The density of Ga3AlAs4 (P3m1) depends on the pressure. We look for the pressure that gives 5.042 g/cm³, within 0.010 g/cm³. For this we run GFN1-xTB calculations in tblite 0.8.0. Settings in between cannot be run. The allowed settings are 0, 1, 2, 3 and 4 GPa.

At 1 GPa, the first run gives 4.831 g/cm³.

So far the result is too low. Since pressure raises the density, we move to 2 GPa. The result is 4.904 g/cm³.

A straight line through the last two runs reaches the target at about 3.9 GPa. The nearest available setting is 4 GPa. It gives 5.037 g/cm³.

The result agrees with 5.042 g/cm³ within the tolerance. The search ends after three runs.